**Picking out one of the crystals of two elements by its Fermi velocity**

Out of 16 crystals of two elements, which one has a Fermi velocity of 5.71 ×10⁵ m/s within 0.20 ×10⁵ m/s? Candidates are calculated one at a time with r2SCAN in VASP 6.6.1 to answer this. Before these calculations, all structures had been relaxed with PBE+D3(BJ).

Each candidate comes with a known mean atomic mass, listed here.

| candidate | mean atomic mass (u) |
|---|---|
| CuSe (NiAs type) | 71.3 |
| InSe (rock salt) | 96.9 |
| PtTe2 (CdI2 type) | 150.1 |
| NbS2 (R3m) | 52.3 |
| VS2 (CdI2 type) | 38.4 |
| CuS (P4/nmm) | 47.8 |
| WSe3 (ReO3 type) | 105.2 |
| ZrBr (R-3m) | 85.6 |
| WP2 (I4/mmm) | 81.9 |
| ZrTe2 (CdI2 type) | 115.5 |
| CoS (P4/nmm) | 45.5 |
| NiTe (R-3m) | 93.1 |
| CuSe (P4/nmm) | 71.3 |
| TaSe2 (CdI2 type) | 113.0 |
| TiSe2 (CdI2 type) | 68.6 |
| TaAs2 (I4/mmm) | 110.3 |

Earlier results for crystals of two elements show that those with a higher mean atomic mass mostly have a higher Fermi velocity, which helps guide the choice of the next candidate. For the first candidate, CuSe (P4/nmm), the calculated Fermi velocity is 4.86 ×10⁵ m/s. The value falls short, so the next choice is ZrBr, whose mean atomic mass of 85.6 u is higher. Its result is 1.85 ×10⁵ m/s. For ZrBr the value went the wrong way despite the rule of thumb, which shows that the mean atomic mass alone does not decide the outcome. Even so, the search goes on. As the result lies below the target, the search continues with PtTe2, where the mean atomic mass is higher at 150.1 u, and obtains 5.95 ×10⁵ m/s. That is too high, so the next candidate should have a mean atomic mass that is lower: TaSe2, with 113.0 u. It gives 5.88 ×10⁵ m/s. This is the crystal we were looking for, so the search stops here.